We look for the biaxial strain in the (0001) plane at which the strain normal to the plane of TaNbC2 (P-6m2) equals -0.27 %, allowing a tolerance of 0.06 %. The answer comes from calculations with PBE in GPAW 26.7.0. The data set covers the settings -1.5, -0.75, +0.75 and +1.5 % and no others.

Run one is made at -0.75 %. It gives 0.27 %. The value so far is too high. Since a crystal that is stretched in a plane usually gets thinner across it, the next setting to try is +1.5 %, which gives -0.56 %. From the last two runs, a linear estimate places the target at roughly +0.71 %. The next run is at +0.75 %, the closest available setting, and yields -0.28 %. This is close enough to -0.27 % to stop, after three runs in total.